Calculations with MACE-MPA-0 in MACE were run one candidate at a time to find which of 10 crystals of space group P-3m1 that contain oxygen gives a density of 6.311 g/cm³ within 0.100 g/cm³.

The mean atomic mass was known for each candidate in advance:

| candidate | mean atomic mass (u) |
|---|---|
| Mg2HgO3 | 49.5 |
| Ba2SrNb3O9 | 52.3 |
| Ba2SrTi3O9 | 43.3 |
| Ti4In2CO | 56.1 |
| HfAg2PbO4 | 83.2 |
| MgNb2Pb3O9 | 65.0 |
| Mg2ZnO3 | 27.0 |
| Al3Ga4InO12 | 33.3 |
| Li2AlRhO4 | 26.0 |
| Mg2CdO3 | 34.8 |

Previous results for crystals of space group P-3m1 that contain oxygen had shown that a higher mean atomic mass was mostly accompanied by a higher density, and the next pick was based on this.

The initial candidate, HfAg2PbO4, yielded a density of 8.512 g/cm³. To bring the value down, a lower mean atomic mass was needed. Ti4In2CO, at 56.1 u, was calculated and returned 6.246 g/cm³. This crystal fulfilled the target, 6.311 g/cm³, and the search ended after two runs.